**Finding the biaxial strain in the (001) plane that gives HfSn3Se5S3 (Pm) its wanted mean nearest-neighbour distance**

The task: find the biaxial strain in the (001) plane that gives HfSn3Se5S3 (Pm) a mean nearest-neighbour distance of 2.6200 Å, within 0.0009 Å. We use SevenNet-0+D3(BJ) in SevenNet. The available runs use -2.25, -1.5, -0.75 and 0 %, and nothing lies in between.

The search begins at -2.25 %, which gives 2.6092 Å. The current result is too low. Since stretching a crystal usually moves its atoms apart, the next run moves to -0.75 %, which gives 2.6205 Å.

That is close enough to the target of 2.6200 Å, and the search ends here. The runs suggest, by interpolation, that exactly 2.6200 Å lies at about -0.816 %.